We want to find, among 11 crystals of space group P6/mmm, one with a volume per atom of 12.36 Å³ give or take 0.70 Å³. Each candidate is calculated in turn using the unnamed plane-wave code with PBE.

We already have the mean atomic mass of all candidates. Here it is:

```
candidate,mean atomic mass (u)
HgH3,51
Sn2Pb,148
AlNi,43
TiCo2,55
SnO,67
Mg2Be,19
Cs4Ti,116
TaN,97
Cu4O,54
Au2S3,98
NaW,103
```

In earlier results for crystals of space group P6/mmm, the volume per atom was mostly larger where the mean atomic mass was higher. We use that to pick the next candidate.

For NaW, the first candidate, we get 19.51 Å³.

Above target. Going to a lower mean atomic mass, we calculate TaN (97 u) and get 11.70 Å³.

TaN comes out at 11.70 Å³, close enough to 12.36 Å³. That completes the search in two runs.